The aim is to find the strain along [001] under uniaxial stress at which the uniaxial stress of HfTiCN (P4/mmm) reaches -4.42 GPa, within 0.90 GPa. Calculations with PET-OMAD-S in UPET 0.3.1 are used to answer this. Because the runs were restricted to -1.6, -0.8, +0.8 and +1.6 %, intermediate settings are not considered here.

A first calculation is made at -1.6 % and gives -9.83 GPa.

It is known that more stretching needs more tensile stress. With the current value too low, the search therefore continues at +0.8 %, where the result is 4.38 GPa.

A linear estimate based on the last two results gives about -0.69 %. At -0.8 %, the nearest available setting, the value is -4.64 GPa.

Since the target of -4.42 GPa is met within the tolerance, the search stops here.

A complete record of the runs, in the order they were made, is given below.

| strain (%) | uniaxial stress (GPa) |
|---|---|
| -1.6 | -9.83 |
| 0.8 | 4.38 |
| -0.8 | -4.64 |